Among 12 crystals of three elements, we seek one whose minimum direct gap is 4.71 eV within 0.20 eV, calculating candidates one by one with HSE06 in VASP 6.6.1. The calculations rest on structures relaxed earlier with r2SCAN. Each candidate comes with a known mean atomic mass, listed here.

| candidate | mean atomic mass (u) |
|---|---|
| ZnHgSe2 (Pmn2_1) | 106 |
| In3AsP2 (I-4m2) | 80 |
| Y4As2Te3 (P-43m) | 99 |
| Ca2SeS (P-4m2) | 48 |
| GaBO3 (R-3c) | 26 |
| ZnCd4Se5 (I-4m2) | 91 |
| AlGa2N3 (Immm) | 35 |
| TaIrO4 (Pmn2_1) | 73 |
| Al2BAs3 (P3m1) | 48 |
| Al7GaP8 (Pm) | 32 |
| Al5GaSb6 (P-4m2) | 78 |
| Al4SbAs3 (Cm) | 57 |

For crystals of three elements, earlier results link a higher mean atomic mass with a smaller minimum direct gap in most cases, which indicates where to look next.

TaIrO4 comes first and gives 0.67 eV. Since the result falls short of the target, the next choice is Al7GaP8, whose mean atomic mass of 32 u is lower. It yields 2.60 eV. A value that is too low calls for a lower mean atomic mass, so GaBO3, whose mean atomic mass is 26 u, is calculated next, giving 6.23 eV. At this point the search is closed without a result. Its guiding rule and the values obtained so far require mean atomic mass between 26 u and 32 u. The untried candidates all lie outside this window. The nearest computed value was GaBO3's, at 6.23 eV.